### Finding the share of N replaced by As at which HfTiN2 (P4/mmm) has the lattice parameter a we want

The goal is a lattice parameter a of 3.33 Å for HfTiN2 (P4/mmm), within 0.06 Å. We look for the share of N replaced by As that gives it. The runs use PBEsol in Quantum ESPRESSO. The catch is that runs exist for 0, 5, 12.5 and 25 % and for nothing in between.

We start at 12.5 %. The result is 3.22 Å.

The value is below the target. We do not yet know the direction, so the next run is at 25 %. That gives 3.53 Å. Look at 12.5 % and 25 %, which sit next to each other. The target 3.33 Å falls between their results. But neither one is close enough. Of the two, 12.5 % comes closest, at 3.22 Å. Drawing a line between them, we would hit the target near 16.9 %.